The mean nearest-neighbour distance of ZrGeO4 (I4_1/a) is calculated at several values of biaxial strain in the (001) plane with r2SCAN in the unnamed code, until it reaches 1.840 Å to within 0.001 Å. Runs can be carried out at -1.5, -0.75, 0, +0.75 and +1.5 %, and nowhere in between.

A first run at 0 % yields 1.833 Å. At this stage the result is too low. It is known that stretching a crystal usually moves its atoms apart, so the search moved to +1.5 %, which gave 1.847 Å. On a linear estimate from the two latest runs, the target lies near +0.75 %. The nearest setting is +0.75 %, giving 1.840 Å. This meets the target within the tolerance, so the search is complete after three runs.